**Choice of share of S replaced by Se for a target film height of ReWS4 (single layer)**

The aim is to find the share of S replaced by Se at which the film height of ReWS4 (single layer) reaches 3.607 Å, within 0.004 Å. Calculations with optB88-vdW in CP2K are used. Results can be obtained for 0, 25, 50, 75 and 100 %, but not for intermediate or other settings.

Starting at 0 %, the result is 3.272 Å. With the value of the first run too low at the extreme setting, the search can proceed in one direction only. It continues with 50 %, giving 3.498 Å. A linear estimate from the last two runs gives about 74 %. The closest setting available is 75 %, which yields 3.598 Å.

Continuing in the same direction, a run at 100 % gives 3.609 Å. The result meets the target of 3.607 Å within tolerance, so the search stops here, after four runs. Interpolation between the runs places exactly 3.607 Å at about 95.5 %.